Which of the crystals of three elements has the wanted phonon-limited resistivity at 300 K

We look for a crystal with a phonon-limited resistivity at 300 K of 43.4 μΩ cm within 2.0 μΩ cm among 13 crystals of three elements. Each candidate gets its own PBEsol calculation in the unnamed code.

For each candidate, the table gives the Drude plasma energy known from earlier calculations.

| candidate | structure | Drude plasma energy (eV) |
|---|---|---|
| Al3Ni2Rh | P4/mmm | 5.8 |
| ScPd2Sn | Heusler | 4.4 |
| LuPd2Sn | Heusler | 4.7 |
| ZrTi2O | Cmmm | 3.7 |
| Al3RhRu2 | P4/mmm | 6.3 |
| Al4CuMo | I4/mmm | 4.3 |
| ZrNi2Si2 | I4/mmm | 5.2 |
| NbNi2Si2 | I4/mmm | 3.6 |
| TiVAs | P4/nmm | 3.1 |
| Sc2HfN3 | P-3m1 | 5.4 |
| Al3RhIr2 | P4/mmm | 4.2 |
| Ti3MoGe2 | P-3m1 | 3.4 |
| Ti3MoSi2 | P-3m1 | 3.4 |

Earlier results on crystals of three elements guide the search. In that group, crystals whose Drude plasma energy is higher mostly have a lower phonon-limited resistivity at 300 K.

ZrTi2O comes first. Its phonon-limited resistivity at 300 K is 28.8 μΩ cm.

Since the value is too low, we choose TiVAs, with a lower Drude plasma energy of 3.1 eV, and obtain 43.4 μΩ cm.

With this the target 43.4 μΩ cm is reached, and this crystal is our answer. The search uses two runs.